Finding a desired maximum zone-centre phonon frequency without LO shift among crystals of space group C2

The goal is a maximum zone-centre phonon frequency without LO shift of 1233 cm⁻¹, within 30 cm⁻¹. We test 12 crystals of space group C2 one by one, using SevenNet-l3i5 in SevenNet.

The known mean atomic masses of the candidates are as follows.

| candidate | mean atomic mass (u) |
|---|---|
| SnSiO4 | 35.13 |
| Al3SbAs2O12 | 30.25 |
| SiC3O8 | 16.01 |
| SiGeO4 | 27.45 |
| TiTaSi3Ge | 64.28 |
| HfSi5Ge6 | 62.89 |
| AlInHgTe2Se2 | 107.93 |
| YSc4AlN6 | 31.65 |
| Sn4Se7S | 88.31 |
| Cu2As2O7 | 35.36 |
| Zr3Hf3O2 | 105.14 |
| Sc2TaNbO8 | 40.98 |

Earlier results for crystals of space group C2 show that a higher mean atomic mass mostly goes with a lower maximum zone-centre phonon frequency without LO shift. This guides the choice.

1. We start with Zr3Hf3O2. It gives 330 cm⁻¹.
2. Since the value is too low, we try SiGeO4. Its mean atomic mass of 27.45 u is lower. The result is 1124 cm⁻¹.
3. By a straight line through the last two points, the target lies near a mean atomic mass of 16.78 u. We take SiC3O8, with 16.01 u, and obtain 1232 cm⁻¹.

This crystal matches the target of 1233 cm⁻¹. No further candidates are needed.